### The strain along [001] under uniaxial stress at which SiO2 (P4_2/mnm) reaches a target band gap

For SiO2 (P4_2/mnm), we search for the strain along [001] under uniaxial stress that brings the band gap to 5.0 eV. A result within 0.1 eV counts as a match. The method is PBE+D4, and the program is the unnamed code. The runs are limited to -1, 0, +1 and +2 %.

We start at 0 %. The result is 5.3 eV.

This is too high. One run does not show which way to go. So we make a second run at +2 %. It gives 5.0 eV.

This result is within the tolerance. The search took two runs in total.